## The band gap of crystals of space group Cmc2_1 that contain sulfur: a screening

This search goes through 11 crystals of space group Cmc2_1 that contain sulfur to find a band gap of 1.10 eV, within 0.09 eV. We calculate the band gap with PBEsol in the unnamed code for one crystal at a time.

Each candidate comes with a known mean atomic mass, as listed below:

```
candidate  mean atomic mass (u)
CuPtAsS2                   79.5
MgCd2S3                    57.6
K2S3                       34.9
CdHg2SeS2                 109.4
K2SeS2                     44.3
MgZn2Se2S                  57.5
Cu2SiS3                    41.9
CdHg2Se2S                 117.3
Mg2CdSeS2                  50.7
MgZn2S3                    41.9
MgPb2Se2S                 104.8
```

Earlier results for crystals of space group Cmc2_1 that contain sulfur show that those with a higher mean atomic mass mostly have a smaller band gap, and this guides the choice of the next candidate.

The first candidate, CdHg2SeS2, gives 0.00 eV.

The result lies below the target. We therefore turn to MgCd2S3, whose mean atomic mass of 57.6 u is lower, and obtain 1.74 eV.

A linear estimate gives a mean atomic mass of about 76.7 u. CuPtAsS2 comes nearest among the remaining candidates, with 79.5 u, and its result is 0.00 eV.

The results collected so far and the rule behind the search point to a mean atomic mass between 57.6 u and 79.5 u. The untried candidates do not reach into this window, so the search closes without a find. Of the crystals computed, MgCd2S3 comes closest, with 1.74 eV.